Sought is a crystal among 10 crystals of three elements whose band gap lies within 0.05 eV of 0.41 eV. Calculations use LDA in GPAW 26.7.0, one candidate after another. For each candidate, earlier calculations provide the formation energy:

| candidate | structure | formation energy (eV/atom) |
|---|---|---|
| Al2CS | R3m | −0.510 |
| Li5AgCl6 | C2/m | −1.761 |
| Al8Cu3Ru | C222 | −0.249 |
| In2SeS | P-6m2 | −0.540 |
| MgSn2O4 | C2/m | −2.013 |
| LiZnAs | half-Heusler | −0.520 |
| InNi2As | Pmn2_1 | −0.302 |
| NbCuO3 | R-3c | −2.233 |
| Ni3Ag3Sn2 | Pmm2 | 0.030 |
| Ti3SiO8 | R-3 | −3.097 |

For crystals of three elements, earlier results suggest that a higher formation energy mostly comes with a smaller band gap. The candidates are picked with this in mind.

1. For MgSn2O4, the first candidate, the calculation gives 0.67 eV.
2. That is too high, so a crystal with a higher formation energy comes next: Li5AgCl6, with a formation energy of −1.761 eV/atom. It gives 3.52 eV.
3. Contrary to expectation, the value for Li5AgCl6 lies further from the target. Clearly more than formation energy matters, so the search goes on. To bring the value down, Ni3Ag3Sn2 is taken next, since its formation energy is higher (0.030 eV/atom). The result is 0.00 eV.
4. A straight line through the last two results puts the target at a formation energy of about −0.179 eV/atom. Of the crystals left, Al8Cu3Ru comes nearest (−0.249 eV/atom) and gives 0.00 eV.
5. To bring the value up, In2SeS is taken next, since its formation energy is lower (−0.540 eV/atom). The result is 0.46 eV.

The search therefore ends here, after five runs, with the crystal that reaches 0.41 eV.